The aim is the share of Te replaced by S at which the density of HgTe (zinc blende) comes to 7.26 g/cm³, within 0.01 g/cm³. The runs use PBE in GPAW. Only the settings 0, 25, 50, 75 and 100 % can be computed.

The first run, at 25 %, gives 7.40 g/cm³. This is too high, and a single run does not show which way to go. A second run at 0 % gives 7.43 g/cm³. The direction was wrong. At 75 %, on the other side, the value is 7.26 g/cm³. This is within the tolerance, so the search ends.